The aim is a volume per atom of 14.721 Å³ for NiPtSiGe (Pmn2_1), within 0.020 Å³. The biaxial strain in the (001) plane required is searched for with PET-OMat-S in UPET 0.3.1. No settings other than -1.2, 0, +1.2 and +2.4 % were considered in the runs.

The first calculation, at 0 %, results in 14.570 Å³. It is known that stretching a crystal usually gives it more volume. As the current value is too low, +2.4 % is run next and gives 14.874 Å³. Linear estimation from the last two results gives about +1.2 %. At +1.2 %, the nearest setting available, 14.725 Å³ is obtained. The target of 14.721 Å³ is met within the tolerance, and the search is stopped.

The complete sequence of runs is given in the table below.

```
strain (%)  volume per atom (Å³)
0                         14.570
2.4                       14.874
1.2                       14.725
```